The aim is to find the biaxial strain in the (001) plane at which the volume per atom of HfO2 (Pnma) reaches 9.322 Å³, within 0.030 Å³. This is determined from LDA calculations in SIESTA. No runs can be made at settings other than -2.4, -1.2, 0, +1.2 and +2.4 %.

Starting at +1.2 %, the result is 9.602 Å³. The last result is too high. Given that stretching a crystal usually gives it more volume, the search moves to 0 %. This setting yields 9.468 Å³.

Fitting a straight line to the last two results puts the target near -1.3 %. The run is made at -1.2 %, the nearest available setting, giving 9.334 Å³. This is within the tolerance, and the search ends here.